## Matching the mean nearest-neighbour distance of GaAlP2 (R3m) to a target value through the biaxial strain in the (11-20) plane

Calculations with PBE in VASP 6.6.1 are used to find the biaxial strain in the (11-20) plane at which GaAlP2 (R3m) has a mean nearest-neighbour distance of 2.3964 Å, to within 0.0010 Å. Calculations are available for 0, +1, +2 and +3 % only.

At 0 %, the first run yields 2.3820 Å. It is known that stretching a crystal usually moves its atoms apart. As the current value is too low, +2 % is run next and gives 2.3958 Å. This result lies within the tolerance, so no further runs are made.